The task is to find, among 15 crystals that contain aluminium, a crystal with a minimum direct gap of 4.100 eV, to within 0.200 eV. Each candidate is calculated separately with TASK in VASP. The crystal structures were relaxed with r2SCAN before these calculations.

Each candidate's mean atomic mass is already available. The table lists it.

| candidate | mean atomic mass (u) |
|---|---|
| NaMg2AlTe4 (I-42m) | 76.1 |
| NaAlS2 (I-42d) | 28.5 |
| AlGa3Sb2As2 (Cmm2) | 78.7 |
| GaAlN2 (P3m1) | 31.2 |
| AlIn2SbP2 (P3m1) | 73.4 |
| AlAs (P4_2/mnm) | 51.0 |
| Al5GaP6 (P3m1) | 32.5 |
| Al5GaAs6 (P3m1) | 54.5 |
| Al5GaSb6 (P3m1) | 77.9 |
| Al6As5P (P3m1) | 47.3 |
| AlGa3As3P (Pmm2) | 61.5 |
| LiAlS2 (I-42d) | 24.5 |
| Al5GaN6 (P3m1) | 24.1 |
| AlGaSbAs (P3m1) | 73.3 |
| NbAlO4 (I-4m2) | 30.6 |

Within crystals that contain aluminium, earlier results show that the minimum direct gap is mostly smaller when the mean atomic mass is higher. Candidates are chosen with this in mind.

We start with AlGa3Sb2As2 and obtain a minimum direct gap of 1.001 eV. We need a higher value and therefore a lower mean atomic mass. The next candidate, Al5GaP6 (32.5 u), yields 3.240 eV. The result falls short of the target. We pick a crystal with a lower mean atomic mass, Al5GaN6 at 24.1 u, and obtain 4.634 eV. The last two results, joined by a straight line, point to a mean atomic mass near 27.3 u. Running NaAlS2, whose mean atomic mass of 28.5 u is the nearest among those left, gives 5.785 eV. The rule of thumb fails for NaAlS2, whose result moved away from the target. Since the mean atomic mass is not the only factor, we keep searching. Since the value is above the target, the next choice is GaAlN2, whose mean atomic mass is higher at 31.2 u. The result is 4.157 eV. This crystal meets the target of 4.100 eV, and the search stops here.